Setting the mean nearest-neighbour distance of HfTi2V3N6 (C2/m) through adjustment of the strain along [001] under uniaxial stress

This section determines, by PBEsol calculations in VASP, the strain along [001] under uniaxial stress that brings the mean nearest-neighbour distance of HfTi2V3N6 (C2/m) to 2.023 Å with a tolerance of 0.002 Å. Only the settings -2, -1, 0, +1 and +2 % are available for these runs.

The search begins at +2 %, where the value is 2.059 Å. It is known that stretching a crystal usually moves its atoms apart. With the present value too high, the search therefore moves to 0 %, which returns 2.046 Å. The change was in the right direction but too small. A run further along, at -1 %, gives 2.034 Å. The last two points, joined by a straight line, meet the target at around -1.9 %. Taking the nearest available setting, -2 %, the result is 2.022 Å. The target is reached to within tolerance, and the search ends.

A summary of the runs, in the order in which they were undertaken, is given in the following table.

| strain (%) | mean nearest-neighbour distance (Å) |
|---|---|
| 2 | 2.059 |
| 0 | 2.046 |
| -1 | 2.034 |
| -2 | 2.022 |